For Al2In3As5 (Cm), the biaxial strain in the (100) plane is sought that yields a density of 4.85 g/cm³, with a tolerance of 0.01 g/cm³. Answers are obtained from MACE-MPA-0+D3(BJ) calculations carried out with MACE 0.3.16. Calculations could be carried out only at -1.5, 0, +1.5 and +3 %.

An initial calculation at 0 % yields 4.93 g/cm³.

The current value is too high. As stretching a crystal usually lowers its density, the appropriate next setting is +1.5 %, for which the calculation returned 4.85 g/cm³. This falls within the tolerance, and the search is accordingly concluded.